### Tuning the linear thermal expansion coefficient at 300 K of NbAs (I4_1md) through the pressure

The question for NbAs (I4_1md) is this: at which pressure does its linear thermal expansion coefficient at 300 K come to 5.46 ×10⁻⁶/K, within 0.07 ×10⁻⁶/K? Calculations with PBEsol in VASP will tell us. The only settings at which we can run the calculation are 0, 2.5, 5 and 10 GPa.

The first run, at 2.5 GPa, gives 5.78 ×10⁻⁶/K.

The value is above the target, but from one run alone we cannot tell in which direction to go. A second run at 0 GPa gives 6.19 ×10⁻⁶/K.

Fitting a straight line to the last two points, we expect the target at about 4.5 GPa, so the next run is at 5 GPa, the nearest available setting. It yields 5.45 ×10⁻⁶/K.

That falls within the tolerance, so no further runs are needed, and the search is complete after three runs.